Using Quantum ESPRESSO at the rev-vdW-DF2 level, we search for the pressure at which the density of InSe (R3m) equals 6.2 g/cm³ within 0.1 g/cm³. Calculations could be carried out only at 0, 2, 4 and 6 GPa.

The first run, at 0 GPa, gives 5.4 g/cm³.
The value obtained so far is too low. Since pressure raises the density, the next run used 4 GPa, which gave 6.0 g/cm³.
A linear estimate from the last two runs gives about 5.3 GPa. The nearest setting that can be used is 6 GPa, yielding 6.2 g/cm³.
This value lies within the tolerance, and the search therefore ends after three runs.